The question here is which of 12 crystals of space group Immm has a band gap of 0.5 eV, within 0.1 eV. The band gap is calculated one candidate at a time with r2SCAN in VASP 6.6.1. The following table lists the formation energy of each candidate, taken from earlier calculations.

\begin{tabular}{lr}
\hline
candidate & formation energy (eV/atom) \\
\hline
Sr2PdO3 & -2.32 \\
ZrHfSi2O8 & -3.17 \\
GaIn2Te3 & -0.33 \\
Mg3Cd2O5 & -2.25 \\
Y2Ga3N5 & -0.77 \\
Hf3AlN2 & -0.99 \\
Ge3Se2S & -0.13 \\
CuBiO2 & -0.95 \\
Si3SnO8 & -2.53 \\
TiSi2GeO8 & -2.70 \\
TaNbS5 & -0.75 \\
Ir3SiO8 & -1.35 \\
\hline
\end{tabular}

For crystals of space group Immm, previous results indicate that the band gap is mostly smaller where the formation energy is higher. This trend is used to choose candidates.

The first candidate is GaIn2Te3, and its band gap comes out as 0.0 eV.

Since the value is too low, the next candidate is TaNbS5, with a lower formation energy of -0.75 eV/atom. Its result is 0.0 eV.

To bring the value up, we go to a lower formation energy. The candidate Hf3AlN2, at -0.99 eV/atom, gives 0.0 eV.

That is below the target, so we choose Ir3SiO8, whose formation energy of -1.35 eV/atom is lower. It gives 0.0 eV.

This is too low, so a crystal with a lower formation energy is next: Sr2PdO3, whose formation energy is -2.32 eV/atom. It gives 0.5 eV.

This is within the tolerance: Sr2PdO3 has a value of 0.5 eV.